Adjusting biaxial strain in the (0001) plane to reach a given band gap in BN (P6_3/mmc)

Goal: a band gap of 3.46 eV for BN (P6_3/mmc), within 0.01 eV, set by biaxial strain in the (0001) plane. All runs are LDA calculations in PySCF 2.15.1. All structures had been relaxed with rev-vdW-DF2 before these calculations. The answer must come from runs at -2.25, -1.5, -0.75 and 0 %, since these are the only settings that can be computed.

The first run, at 0 %, gives 3.34 eV.

The opening run at the end of the available range fell short of the target. With one side excluded, -0.75 % is tried next. It gives 3.40 eV.

A straight-line estimate gives about -1.50 %. The nearest setting, -1.5 %, yields 3.46 eV.

The target is met within the tolerance, which ends the search.